We want the share of Si replaced by Ge that brings the volume per atom of NiSi2 (fluorite) to 13.0 Å³, give or take 0.1 Å³. Calculations with r2SCAN, run in VASP, are used to find it. For reference, the available settings are 0, 37.5, 50, 75 and 100 %, and no others.

We begin at 37.5 %, which gives 13.9 Å³. As the value is too high and a single run gives no direction, the next run is at 0 %. It comes out at 13.0 Å³. This meets the target of 13.0 Å³ to within the tolerance, and the search ends.